Solution: choosing the pressure that gives SnS2 (Fd-3m) its wanted minimum direct gap

Question: which pressure gives SnS2 (Fd-3m) a minimum direct gap of 0.992 eV, within 0.006 eV? It is answered by runs with PBEsol+D3(BJ) in SIESTA. The setting must be one of 0, 1, 2 and 3 GPa, as no other runs are possible.

At 3 GPa, the first run gives 0.913 eV.

Result of the first run: too low, at an extreme setting. That leaves the settings on one side only. Next: 1 GPa, which gives 0.992 eV.

The search therefore ends here, after two runs, with a result close enough to 0.992 eV.